### A search over pressure for a chosen maximum zone-centre phonon frequency without LO shift of NbMo (Cmmm)

For NbMo (Cmmm), the question was at which pressure its maximum zone-centre phonon frequency without LO shift would equal 261.46 cm⁻¹, to within 2.00 cm⁻¹. Runs with PBEsol in SIESTA were made to answer it. The calculations were restricted to the settings 0, 4, 8 and 16 GPa, and no other values were accessible.

Starting at 0 GPa, the first result was 252.77 cm⁻¹. Since the first run was at the limit of the range and gave too low a value, every remaining candidate lay on one side of it. The following run used 8 GPa and returned 271.16 cm⁻¹. A linear estimate from the last two runs put the target at about 3.8 GPa, so the next run was made at the nearest available setting, 4 GPa. It gave 262.11 cm⁻¹. The result lay within the tolerance of the target, so the search for 261.46 cm⁻¹ was complete after three runs.